This memo describes a search for the biaxial strain in the (0001) plane at which AlGa2In3As3P3 (P31m) has a minimum direct gap of 0.581 eV, with a tolerance of 0.004 eV. The calculations use HSEsol in the unnamed code. The geometries were taken from an earlier relaxation with PBE. Only the following settings can be evaluated: -1, -0.5, 0, +0.5 and +1 %.

An initial run is made at 0 % and gives 0.602 eV.

Since the result exceeds the target and the direction is not yet known, a further run is made at +0.5 %, giving 0.579 eV.

The result agrees with the target of 0.581 eV within the tolerance, so no further runs are needed.